We searched for the biaxial strain in the (110) plane that brings the in-plane stress of CdZnS2 (P-4m2) to -0.998 GPa within 0.100 GPa, using vdW-DF-cx in SIESTA 5.4.2. The calculations are limited to -1.6, -0.8, +0.8 and +1.6 %.

A first calculation at +0.8 % yields 0.461 GPa.

So far the result is too high, and more stretching needs more tensile stress. The search therefore moves to -1.6 %, with -1.023 GPa.

That matches -0.998 GPa within tolerance, so the search stops here, after two runs.

Between the runs, an interpolation puts exactly -0.998 GPa near -1.560 %.